Among 11 crystals that contain arsenic, the task is to find one with a mean nearest-neighbour distance of 2.4857 Å, within 0.0200 Å. The mean nearest-neighbour distance is calculated with PBEsol in VASP, one candidate at a time. For each candidate, the mean atomic mass is already known and is given in the following table.

```
candidate,structure,mean atomic mass (u)
WMo4As4P,Cm,89.83
Al2Ga2SbAs3,P-4m2,67.49
Be2SiSnSb2As2,P1,69.77
Al3Ga3As5N,P31m,56.56
Li6BiAsO8,P2,28.35
Al5Ga3In4As6P6,P1,59.95
AlGa3AsN3,Pm,44.14
Al8AsP7,R3,31.72
Ca3Au3SbAsP,P-6,104.31
InAsOF5,C2/m,37.59
Ga3Sb2As,P3m1,87.94
```

Since earlier results for crystals that contain arsenic mostly pair a higher mean atomic mass with a larger mean nearest-neighbour distance, the mean atomic mass of each candidate serves as a guide to its mean nearest-neighbour distance.

The first candidate is InAsOF5, and its mean nearest-neighbour distance comes out at 1.8647 Å.

This is too low, so the next candidate has a higher mean atomic mass: WMo4As4P, whose mean atomic mass is 89.83 u. It gives 2.4881 Å.

With this result, the search for a crystal near 2.4857 Å is complete.